## CuBiS2 (P3m1): setting lattice parameter a by pressure

CuBiS2 (P3m1): the pressure that gives a lattice parameter a of 3.661 Å within 0.008 Å is sought. Each run uses PBEsol in VASP. The available settings are 0, 2, 4 and 6 GPa, and no others can be run.

Run 1: 4 GPa, result 3.705 Å. As pressure usually shortens the lattice parameters, a value that is too high calls for a step toward 6 GPa. That run gives 3.661 Å. That meets the target of 3.661 Å within tolerance. Search closed after two runs.